The question to be answered is at which biaxial strain in its plane the maximum zone-centre phonon frequency without LO shift of GaS (single layer) reaches 355.71 cm⁻¹, within 1.00 cm⁻¹. It is answered by calculations with r2SCAN+SOC in the unnamed plane-wave code. The settings at which a calculation may be performed are restricted to 0, +1.2, +2.4 and +3.6 %.

A first run is made at 0 %, and a value of 362.77 cm⁻¹ is obtained. At the first setting, which lies at one end of those available, the value is too high. It follows that the next candidate is +1.2 %. This run gives 355.15 cm⁻¹. The result agrees with the target within the tolerance, so the search is stopped after two runs.